Search for a target formation energy among crystals that contain tungsten

Question: which of the 10 crystals that contain tungsten has a formation energy of -1.75 eV/atom, within 0.07 eV/atom? I calculate the formation energy with PBEsol in GPAW 26.7.0, one candidate at a time. For all candidates the mean atomic mass is known beforehand, as listed here:

| candidate | structure | mean atomic mass (u) |
|---|---|---|
| Rb2TlWF6 | Fm-3m | 67.3 |
| ZrWN2 | P-6 | 75.8 |
| WSiGe | P4/nmm | 94.9 |
| HfIr2WO8 | Pmmm | 72.9 |
| NbW2Mo | P2/m | 139.1 |
| Zr3HfW2N6 | P-3m1 | 75.3 |
| W3Si5Ge | C2 | 85.0 |
| Ni2CuW | Heusler | 91.2 |
| MgCdW2O6 | Pmn2_1 | 60.0 |
| WMo2 | Cmcm | 125.2 |

My choice follows earlier results for crystals that contain tungsten, in which a higher mean atomic mass mostly came with a higher formation energy.

I begin with Rb2TlWF6 and get -2.08 eV/atom.

Too low, so next a crystal with a higher mean atomic mass: ZrWN2, at 75.8 u. It gives -1.08 eV/atom.

Drawing a straight line through the last two points, I expect the target near a mean atomic mass of 70.1 u. I take HfIr2WO8 (72.9 u) and get -1.73 eV/atom.

This crystal meets the target of -1.75 eV/atom, and the search is over.